We search 15 crystals that contain tin for a density of 3.49 g/cm³, allowing a tolerance of 0.20 g/cm³. Each candidate is treated individually with the unnamed code at the r2SCAN level. The mean atomic mass of each candidate, already known, is listed below.

| candidate | structure | mean atomic mass (u) |
|---|---|---|
| Ti3Sn | Fm-3m | 66 |
| ZrSn3C4 | P-43m | 62 |
| Ca2ZrSnO6 | I4/m | 39 |
| BaSnSO2 | P4/mmm | 64 |
| Nb3Sn | Pm-3n | 99 |
| AgAuSn8 | C222 | 125 |
| Si5Sn2Pb | Cmm2 | 73 |
| CuAuSn2 | P-6m2 | 124 |
| Zn2Sn3S5 | I4/mmm | 65 |
| Si8Ge2SnC | Cm | 42 |
| Li6WSnS8 | P-42m | 38 |
| CoNiSn2 | Pmma | 89 |
| BeSnPb2Te4 | P2/m | 132 |
| ZnSnS2 | P-4m2 | 62 |
| HfSn3O8 | Cmmm | 55 |

Within crystals that contain tin, a higher mean atomic mass has mostly been found together with a higher density in previous results, and this observation informs which candidate is examined next. For the first candidate, ZrSn3C4, the calculation yields 6.32 g/cm³. This result is too high, so a crystal with a lower mean atomic mass is chosen next: Li6WSnS8, with a mean atomic mass of 38 u. It gives 2.28 g/cm³. Drawing a straight line through the last two points, the target corresponds to a mean atomic mass near 45 u. Of those left, Si8Ge2SnC is closest at 42 u, and its result is 3.53 g/cm³. This identifies the crystal sought, and no further candidates need to be examined.